Which biaxial strain in the (0001) plane gives GaIn2N3 (P3m1) a volume per atom of 13.721 Å³? A deviation of up to 0.060 Å³ is accepted. The volume per atom is calculated with PBEsol in VASP. Runs are possible only at -4.5, -3, -1.5 and 0 %.

At 0 %, the result is 14.108 Å³. The result is too high, and stretching a crystal usually gives it more volume. So -1.5 % is the next setting. It yields 13.825 Å³. The direction was right, the step too small. Next is -3 %, which gives 13.536 Å³. The search ends without a match. The target, 13.721 Å³, lies between the results for -3 % and -1.5 %, and both miss the tolerance. Closest: -1.5 %, giving 13.825 Å³. Linear interpolation puts the target near -2.0 %.